### The strain normal to the plane of Ga3InSbN3 (P3m1) as we varied the biaxial strain in the (0001) plane

We used tblite with GFN1-xTB to work out which biaxial strain in the (0001) plane gave Ga3InSbN3 (P3m1) a strain normal to the plane of −0.572 %, allowing 0.100 % either way. Only the settings -2, -1, +1 and +2 % are admissible for the calculations.

The first run, at −2 %, gave 1.058 %.

At this point the value was too high. We knew that a crystal that is stretched in a plane usually gets thinner across it, so we moved to +1 %, which gave −0.503 %. That landed within the tolerance, which ended the search.